Which of 14 crystals that contain platinum reaches a Debye temperature of 263 K, within 7 K, is settled by calculation. With PET-OMat-S in UPET 0.3.1, the candidates are treated one at a time. We begin from the volume per atom of the candidates, available from earlier calculations and listed below.

| candidate | structure | volume per atom (Å³) |
|---|---|---|
| Co2Ni2Pd3Pt | Amm2 | 13.3 |
| Ag4PtIr3 | P-6m2 | 16.0 |
| FeCoPt2 | Cmmm | 13.8 |
| Mn2NiPt | Pmmm | 13.6 |
| Pt2Sn3 | P6_3/mmc | 22.4 |
| PtSn2 | fluorite | 23.4 |
| Co3PtSi4 | Pm | 12.7 |
| TaFeNiPt | P4mm | 14.1 |
| VFeNi3Pt3 | P-4m2 | 13.1 |
| NiPd2Pt2 | Cm | 14.6 |
| Pd2Pt7 | P-31m | 15.5 |
| NiPtW2 | Pmmm | 14.6 |
| Al3NiCuPt | Amm2 | 13.4 |
| PtIr7 | Fmm2 | 14.7 |

In earlier results for crystals that contain platinum, the crystals whose volume per atom is larger mostly have a Debye temperature that is lower. This trend guides the choice. For Co3PtSi4, the first candidate, the calculation gives a Debye temperature of 463 K. This is too high, so the next candidate should have a larger volume per atom: PtSn2, with a volume per atom of 23.4 Å³. It gives 81 K. The result lies below the target. We therefore turn to a crystal with a smaller volume per atom, namely Ag4PtIr3 (16.0 Å³), and obtain 263 K. Since the result is within the tolerance, the search has found its crystal.